The aim is to find, among 13 crystals that contain nitrogen, one with a band gap of 2.41 eV, to within 0.09 eV. The band gap is calculated with rVV10 in the unnamed plane-wave code, one candidate at a time.

Earlier calculations supply the mean nearest-neighbour distance for the candidates, tabulated here.

```
candidate           mean nearest-neighbour distance (Å)
Al2BN3 (Amm2)                                    1.5828
B2SbN (Amm2)                                     1.7394
InB2SbN2 (Cm)                                    1.6360
Au2Bi2PNCl2 (R3m)                                2.5088
GaInSbN (R3m)                                    2.2629
Al2B4AsN5 (Cm)                                   1.5680
Al3B5P2N6 (P3m1)                                 1.7186
AlB2PN2 (Cm)                                     1.6021
GaB3P2N2 (Pmm2)                                  1.6206
AlGa4InN6 (Cmm2)                                 1.9610
TeH4CN2 (P2_12_12)                               1.2015
H4C4NO (C2/c)                                    1.1252
InB3N4 (P-6m2)                                   1.7156
```

Among crystals that contain nitrogen, a larger mean nearest-neighbour distance has mostly gone with a smaller band gap in earlier results. The choice follows this.

Candidate one is B2SbN: 0.00 eV.

The result falls short, so a smaller mean nearest-neighbour distance is tried: H4C4NO, at 1.1252 Å, gives 2.37 eV.

The result is close enough to the target, and the search among crystals stops here.